To find where the mean nearest-neighbour distance of TaGeSnC (Pmm2) comes to 2.192 Å, within 0.004 Å, we vary the pressure and calculate each setting with PBE in VASP. Each candidate setting must come from this list: 0, 5, 10, 15 and 20 GPa.

We start at 20 GPa and obtain 2.177 Å.

The value so far is too low. Since pressure usually brings the atoms closer together, the next run moves to 15 GPa, which gives 2.192 Å. That is within the tolerance, so the search stops here.